We wish to determine the pressure that brings the lattice parameter c of In3Ni2 (P-3m1) to 5.1604 Å, to within 0.0090 Å. The calculations are made in UPET with PET-OMAD-S. The available settings are limited to 0, 4, 8 and 16 GPa, and the answer must be sought among these.

At 0 GPa, the calculated value is 5.2600 Å. The value so far is too high. We know that pressure usually shortens the lattice parameters, so the next setting to try is 8 GPa. It gives 5.1620 Å. This is within the tolerance of the target, so the search ends here after two runs.